We look for the pressure at which the birefringence of ZrO2 (P4_2/nmc) reaches -0.131, within 0.001, using PBE in VASP. Only the settings 0, 2, 4 and 6 GPa are available for runs.

A first run at 0 GPa returns -0.158. Because the first run already sat at one end of the range and came out too low, the search can only move to one side. With 4 GPa, the result is -0.140.

Next, a linear estimate: about 6.0 GPa. The nearest available setting is 6 GPa, and it gives -0.131. The target of -0.131 is thus met within the tolerance after three runs.